**Tuning the strain normal to the plane of TaNO (C2/m) by biaxial strain in the (001) plane**

I sought the biaxial strain in the (001) plane at which the strain normal to the plane of TaNO (C2/m) comes to -0.518 % with a tolerance of 0.100 %, running r2SCAN calculations in VASP at several settings. The available data are limited to the settings -1.6, -0.8, +0.8 and +1.6 %.

I started the search at -0.8 %, where the value comes out as 0.496 %. It is known that a crystal that is stretched in a plane usually gets thinner across it. With the current value too high, this points me towards +1.6 %, where the result is -0.875 %. The straight line through the previous two results meets the target near +0.98 %. I chose +0.8 % as the closest setting and obtained -0.455 %. That is close enough to -0.518 %, and the search is complete.

The following table gathers the runs described above in the order in which they were made.

<table>
<tr><th>strain (%)</th><th>normal strain (%)</th></tr>
<tr><td>-0.8</td><td>0.496</td></tr>
<tr><td>1.6</td><td>-0.875</td></tr>
<tr><td>0.8</td><td>-0.455</td></tr>
</table>